To find a crystal among 13 crystals of two elements with a maximum zone-centre phonon frequency without LO shift of 202.5 cm⁻¹ to within 7.0 cm⁻¹, sequential HSEsol calculations were carried out in the unnamed code.

Prior calculations supplied the mean nearest-neighbour distance for the candidates, which is tabulated as follows.

```
candidate           mean nearest-neighbour distance (Å)
Al3Pt (Cu3Au type)                                 2.75
NiS (NiAs type)                                    2.33
Fe3Pt (Cu3Au type)                                 2.65
CoSi (CsCl type)                                   2.37
Ta2Ru (I4/mmm)                                     2.73
ZrCo (CsCl type)                                   2.78
MoSi2 (Cmcm)                                       2.55
Hf2N (CdI2 type)                                   2.24
AlNi (CsCl type)                                   2.46
NiMo (Pmma)                                        2.54
AlRu (CsCl type)                                   2.56
PtRu3 (Cu3Au type)                                 2.66
V2Al (I4/mmm)                                      2.53
```

The selection relied on a trend observed earlier for crystals of two elements: where the mean nearest-neighbour distance was larger, the maximum zone-centre phonon frequency without LO shift was mostly lower.

The search started with V2Al and obtained 362.8 cm⁻¹.

The result exceeded the target, so a candidate with a larger mean nearest-neighbour distance was calculated next. For ZrCo, with 2.78 Å, the result was 200.1 cm⁻¹.

This crystal was therefore identified as the one sought, and the search ended after two runs.